Adjustment of biaxial strain in the (001) plane to reach a specified volume per atom for LaRu4P12 (Im-3)

The biaxial strain in the (001) plane at which the volume per atom of LaRu4P12 (Im-3) reaches 15.268 Å³, within 0.010 Å³, is determined from PBEsol calculations performed with GPAW. Runs could be performed at -1.5, -1, -0.5 and 0 % only.

The search is started at -1 %, where 15.071 Å³ is obtained. The current value was too low. Given that stretching a crystal usually gives it more volume, a run at -0.5 % was carried out, and 15.170 Å³ was found. Linear estimation based on the last two runs gives a setting of about -0.01 %. The run at 0 %, the closest available, results in 15.268 Å³. The target of 15.268 Å³ is thus met within the tolerance, and no further runs were required.